Selecting from sheets that contain tantalum by ionisation energy

The question is this. Which of 9 sheets that contain tantalum has an ionisation energy of 8.598 eV, within 0.100 eV? The ionisation energy is calculated for one candidate at a time, with PBE+D3(BJ) in VASP. The mean nearest-neighbour distance of each candidate is known from earlier calculations. The values are listed below.

```
candidate           form  mean nearest-neighbour distance (Å)
TaVO5           2 layers                               1.7937
Ta2GaBiSe8  single layer                               2.5412
Ta2Mo2O11       2 layers                               1.8140
Ta2Se5          2 layers                               2.3911
Ta2ZnS4     single layer                               2.4763
Ta2S5       single layer                               2.4041
TaIrS4      single layer                               2.3944
TaReS4      single layer                               2.4044
TaWS4       single layer                               2.4269
```

Among sheets that contain tantalum, a larger mean nearest-neighbour distance mostly goes with a lower ionisation energy. We use this to guide the search.

We begin with Ta2S5. The result is 5.878 eV. Too low. We move to a smaller mean nearest-neighbour distance and select Ta2Mo2O11, with 1.8140 Å. There the value is 8.649 eV. With this result the target is met. The search ends here.